Target: a band gap of 1.36 eV within 0.05 eV. Candidates: 13 crystals that contain indium. Calculations: LDA, SIESTA, one at a time. All structures were first relaxed with r2SCAN.

The mean atomic mass of each candidate is already known:

```
candidate             mean atomic mass (u)
In2CoAg3O6 (C2/m)                     59.0
Sc2Al2In3N7 (R3m)                     41.9
Al3InSe6 (Cm)                         67.0
InS (Pnnm)                            73.4
In3Ag2Au3Pd4 (P-3m1)                 131.4
Y2ScIn3N6 (C2)                        54.3
In2O3 (P-4m2)                         55.5
AlGaInSb3 (P6_3mc)                    96.1
YSc2In2N5 (C2/m)                      47.8
Ga2In3As5 (R3m)                       85.9
GaIn6Sb7 (R3m)                       115.1
InAu9Sn2 (P-6m2)                     177.1
Al2In6AsP7 (P3m1)                     64.7
```

Trend for crystals that contain indium from earlier results: higher mean atomic mass, mostly smaller band gap. The candidates are chosen accordingly.

1. The first candidate is Sc2Al2In3N7. Its band gap: 1.56 eV.
2. Too high, so a crystal with a higher mean atomic mass is next: Y2ScIn3N6, with mean atomic mass 54.3 u. It gives 1.25 eV.
3. The last two results, joined by a straight line, place the target near a mean atomic mass of 49.9 u. YSc2In2N5, with 47.8 u, comes nearest and gives 1.33 eV.

This meets the target of 1.36 eV, so the search ends with this crystal.